In this exercise we ask at which biaxial strain in its plane the film height of GeSnSe2 (single layer) reaches 8.345 Å, within 0.007 Å. We answer the question with rev-vdW-DF2 calculations in VASP 6.6.1. The set of possible settings is fixed: runs can be made at 0, +1.5, +3 and +4.5 %, but not at any other value.

We begin with a run at 0 %, which gives 8.425 Å.

Since the first run already sat at an end of the range and came out too high, the search can only move the other way. +3 % gives 8.341 Å.

That is close enough to the target of 8.345 Å, and the search stops after two runs.